Screening crystals that contain sulfur for a target density

Which of 14 crystals that contain sulfur has a density of 4.787 g/cm³, within 0.100 g/cm³? The density is calculated with PET-OMAD-S in UPET 0.3.1, one candidate at a time. Listed below: the known mean atomic mass of all candidates.

| candidate | structure | mean atomic mass (u) |
|---|---|---|
| CdPbS2 | Cm | 96 |
| CdCu4S5 | R3m | 53 |
| Hf3SnS8 | I-42m | 76 |
| GaInAg2S4 | I-4 | 66 |
| GeSnCS | R3m | 59 |
| BeHgS2 | P4/mmm | 68 |
| WS3 | Imma | 70 |
| Nb2Mo2Se5S | Pm | 80 |
| Cd4Te2SeS | Pm | 102 |
| NaY2CuS4 | Cmcm | 49 |
| ZnCd6S7 | Cm | 69 |
| Cd4SeS3 | P3m1 | 78 |
| Zn3TeSeS | Imm2 | 72 |
| Li3PS4 | I-42m | 23 |

Guiding the choice is a trend from earlier results for crystals that contain sulfur: those with a higher mean atomic mass mostly have a higher density.

The first candidate is Nb2Mo2Se5S, and its density comes out as 7.235 g/cm³. Since the result exceeds the target, NaY2CuS4 follows, with a lower mean atomic mass of 49 u, and yields 3.896 g/cm³. Linear estimate: a mean atomic mass near 57 u. The closest remaining candidate is GeSnCS at 59 u, which yields 5.167 g/cm³. Drawing a straight line through the last two points suggests a mean atomic mass of roughly 56 u, so CdCu4S5 (53 u) is next. It gives 4.816 g/cm³. With a result matching 4.787 g/cm³, this crystal is the one looked for. It took four runs.